We have 9 crystals of space group P-3m1 and want the one whose minimum direct gap is 1.7 eV, give or take 0.1 eV. Each candidate is calculated separately with LDA+U in SIESTA 5.4.2.

Previous calculations have already provided the volume per atom of all candidates, as shown here:

```
candidate   volume per atom (Å³)
ScGaCu2O4                   11.5
Sr2NiPtO6                   12.4
ScAlCu2O4                   10.9
AlInCu2S4                   20.1
ScInCu2O4                   12.8
Ca2NiPtO6                   11.6
AlInCu2Se4                  23.6
AlGaCu2O4                   10.1
AlInCu2O4                   11.5
```

A rule of thumb from earlier work on crystals of space group P-3m1: where the volume per atom is larger, the minimum direct gap is mostly smaller. This guides the choice here. The calculation for AlInCu2S4, the first candidate, gives 1.4 eV. Too low. A smaller volume per atom should help, so ScInCu2O4 is next, with a volume per atom of 12.8 Å³, and it gives 1.7 eV. So this crystal is the one, found after two runs.